**Finding the biaxial strain in the (0001) plane that gives Ga2TeSe (R3m) a chosen volume per atom**

For Ga2TeSe (R3m), the volume per atom is to reach 26.624 Å³, within 0.040 Å³. The biaxial strain in the (0001) plane needed for this is found with r2SCAN+D3(BJ) calculations in GPAW 26.7.0. Values can be obtained at -2.25, -1.5, -0.75 and 0 %, but not in between.

Starting at -1.5 %, the value is 26.892 Å³.

The result so far is too high. Since stretching a crystal usually gives it more volume, the next setting is -2.25 %. It gives 26.608 Å³.

At -2.25 %, the value is 26.608 Å³. This meets the target.

Interpolation between the runs puts the exact value of 26.624 Å³ at about -2.208 %.